**Finding the biaxial strain in the (001) plane that gives SnSiO4 (Cmmm) a desired band gap**

Suppose we need the band gap of SnSiO4 (Cmmm) to be 4.0 eV, within 0.1 eV. Calculations with r2SCANh in the unnamed code tell us which biaxial strain in the (001) plane achieves this. The crystal structures had been relaxed beforehand with PBEsol. Calculations are available only at the following settings: -3, -2, -1 and 0 %.

A first calculation at -2 % yields 4.2 eV. Being above the target, this result calls for a second run to find the trend. At -3 % we obtain 4.4 eV.

Drawing a straight line through the two most recent results, the target lies at roughly -1.0 %. At the nearest setting, -1 %, the result is 4.0 eV. That is close enough to the target of 4.0 eV, and the search stops.